# Adjusting the strain along [111] under uniaxial stress to reach a set minimum direct gap in AlB3P4 (P-43m)

At which strain along [111] under uniaxial stress does the minimum direct gap of AlB3P4 (P-43m) come to 1.31 eV, within 0.02 eV? This was determined from MS2 calculations performed in GPAW. The geometries were taken from earlier relaxations performed with LDA. Runs are available at 0, +1.5, +3 and +4.5 % and at no other settings.

The first run was performed at 0 % and gave 1.35 eV. An extreme setting was used for the first run, and its value exceeded the target. The remaining candidates therefore all lay to one side of it. Moving to +3 % gave 1.15 eV. The results at 0 % and +3 % bracket the target. A run at the intermediate setting +1.5 % yielded 1.26 eV. No setting met the tolerance. The target of 1.31 eV lies between the results for 0 % and +1.5 %, which are neighbouring settings, but neither result is close enough. The nearer of the two is 0 %, with 1.35 eV, and linear interpolation between them places the target at about +0.7 %.